Screening crystals of two elements for a target density

Using the unnamed code with PBE+D3(BJ), the density is calculated for one of 13 crystals of two elements after another, until one comes within 0.20 g/cm³ of 9.13 g/cm³.

Below is the mean atomic mass of each candidate, known beforehand.

```
candidate            mean atomic mass (u)
GeCl2 (P6_3/mmc)                     47.8
PbTe (CsCl type)                    167.4
Ni3Si (Cu3Au type)                   51.0
VN2 (I4/mcm)                         26.3
Nb3Sn (Pm-3n)                        99.4
CoO (R-3m)                           37.5
HgS (rock salt)                     116.3
CrI3 (R-3)                          108.2
Cs2O (P-3m1)                         93.9
PbS (P4/nmm)                        119.6
Ga3Se (Cu3Au type)                   72.0
MoS2 (3R-MoS2 type)                  53.4
InSe (P-3m1)                         96.9
```

As a guide, earlier results show that crystals of two elements with a higher mean atomic mass mostly have a higher density.

The search starts with CrI3, which gives 5.98 g/cm³.

The value falls short, so the search turns to PbTe, whose mean atomic mass is higher at 167.4 u. Its result is 9.13 g/cm³.

So this is the crystal in question, and the search stops after two runs.